## Finding the biaxial strain in the (0001) plane that gives TaCrS4 (P-6m2) the density of states near the Fermi level we want

This example shows how to search for the biaxial strain in the (0001) plane that brings the density of states near the Fermi level of TaCrS4 (P-6m2) to 0.486 states/eV per atom, within 0.010 states/eV per atom. Each run is a rev-vdW-DF2 calculation in VASP 6.6.1. Runs are possible at 0, +1.5, +3 and +4.5 %, and at no other settings in between or beyond these.

Our first calculation is at 0 %. The result is 0.427 states/eV per atom.

As the first run was made at an end of the range and fell short, there is just one direction left to explore. Trying +1.5 % gives 0.481 states/eV per atom. This lies within the tolerance, so the search is finished after two runs.